Target: a band gap of 2.233 eV for YAl2N3 (Cmc2_1), within 0.010 eV. Parameter: share of Al replaced by Ga. Method: PBEsol in VASP. Settings other than 0, 25, 50, 75 and 100 % cannot be run.

At 75 %, the calculated value is 2.387 eV. As the value is too high and one run gives no direction, a second calculation is performed at 100 %, with the result 2.434 eV. The previous step led away from the target, so 25 %, on the other side, is tried next. The result is 2.230 eV. The result is within the tolerance, so no further runs are needed. Total: three runs. Interpolated between the calculated settings, the point at which the value equals 2.233 eV lies at about 26.0 %.